The biaxial strain in the (001) plane is varied until the calculated Poisson's ratio of BN (zinc blende) comes within 0.002 of 0.125. All runs use PBEsol in Quantum ESPRESSO. Results may be obtained at -2, -1, 0, +1 and +2 %, but not at intermediate or other settings.

The initial run is made at +1 % and gives 0.114. Since the value is too low and its dependence on the setting is not yet known, a further run is made at +2 %. It gives 0.106. The straight line through the two most recent points crosses the target at about -0.4 %. A run at 0 %, the nearest available setting, gives 0.122. The previous step fell short of the target in the correct direction. A run further on, at -1 %, yields 0.130. Between the adjacent settings -1 % and 0 % the calculated value passes the target of 0.125, but neither result is within the tolerance. Interpolating linearly gives an estimated setting of about -0.4 %. The closest result obtained is that for 0 %, 0.122.